Among 11 crystals that contain molybdenum, one with a Sommerfeld coefficient of 1.292 mJ/(K²·mol of atoms) (tolerance 0.100 mJ/(K²·mol of atoms)) is wanted. Candidates are calculated singly with PBEsol+DMFT in w2dynamics. Structure relaxation was done earlier, with r2SCAN. The calculations assume a paramagnet at 600 K. Earlier calculations give the following values of quasiparticle mass enhancement for the candidates.

| candidate | structure | mass enhancement |
|---|---|---|
| Mo2N | P-31m | 1.139 |
| Rh2WMo | P4/mmm | 1.093 |
| CoMo | CsCl type | 2.407 |
| PtMo3 | Pm-3n | 1.125 |
| WMo | Fd-3m | 1.047 |
| MoSiC2 | P6_3mc | 1.117 |
| V3MoSi2 | Fmm2 | 1.295 |
| Al5Mo | P6_322 | 1.058 |
| MoSi3C4 | P3m1 | 1.128 |
| NbAl6Mo | P4/mmm | 1.367 |
| Pd2Mo | Immm | 1.153 |

Earlier results for crystals that contain molybdenum show that those with a larger quasiparticle mass enhancement mostly have a larger Sommerfeld coefficient. This guides the choice of the next candidate.

First, Al5Mo is calculated, giving a Sommerfeld coefficient of 0.434 mJ/(K²·mol of atoms). Since the value is too low, we choose Mo2N, whose quasiparticle mass enhancement is larger at 1.139. The result is 1.876 mJ/(K²·mol of atoms). That is too high, so a crystal with a smaller quasiparticle mass enhancement comes next: Rh2WMo, with a quasiparticle mass enhancement of 1.093. It gives 1.238 mJ/(K²·mol of atoms). This is the crystal the search was looking for.